Which pressure gives CaTi2PbO6 (P4/mmm) a volume per atom of 12.10 Å³, within 0.02 Å³, is determined here by calculations with PBE in VASP. Runs could be performed at 0, 2, 4 and 8 GPa and at no other settings.

At 4 GPa, the first run yields 11.83 Å³. The value so far was too low. Since pressure lowers the volume per atom, the next run moved to 2 GPa, which gave 11.96 Å³. On a straight line through the two latest results, the target falls at about −0.2 GPa, and the run at 0 GPa, the nearest available setting, gives 12.09 Å³. At 0 GPa, with 12.09 Å³, the target of 12.10 Å³ is met.